Calculations with RPBE in SIESTA 5.4.2 are used to locate the thickness of a film with (100) faces at which the electron affinity of YSc2InN4 (I4/mmm) reaches 2.275 eV to within 0.002 eV. The crystal structures had been relaxed with PBEsol before these calculations. Runs are limited to 4.6, 7, 9.3 and 11.6 Å, and no intermediate settings are available.

The first run, at 9.3 Å, gives 2.280 eV.

As the result is too high and the direction of change is not yet known, a second calculation follows at 7 Å. It yields 2.276 eV.

This agrees with the target of 2.275 eV within the tolerance, and the search ends after two runs.